**Finding the strain along [001] under uniaxial stress that gives ZrNbN2 (P4/mmm) a chosen density**

Calculations with PBEsol in VASP are used to find out at which strain along [001] under uniaxial stress the density of ZrNbN2 (P4/mmm) equals 7.80 g/cm³, within 0.01 g/cm³. Only the following settings are available for runs: -1, 0, +1 and +2 %.

The run at 0 % comes first and gives 7.91 g/cm³. Our current result is too high. We know that stretching a crystal usually lowers its density, and this tells us to move to +2 %. There the value is 7.80 g/cm³. This meets the target: at +2 % the value is 7.80 g/cm³, after two runs.